**The biaxial strain in the (0001) plane at which CoRu4 (R-3m) reaches a target density of states near the Fermi level**

Which biaxial strain in the (0001) plane gives CoRu4 (R-3m) a density of states near the Fermi level of 1.221 states/eV per atom, within 0.006 states/eV per atom? We address this with PBE calculations in Quantum ESPRESSO 7.5. Calculations are available only at -2.4, -1.2, 0, +1.2 and +2.4 %.

Our first run uses 0 % and returns 1.294 states/eV per atom. The result lies above the target. A second run at -2.4 % is needed to find the direction. It yields 1.222 states/eV per atom. This is within the tolerance, so no further run is needed.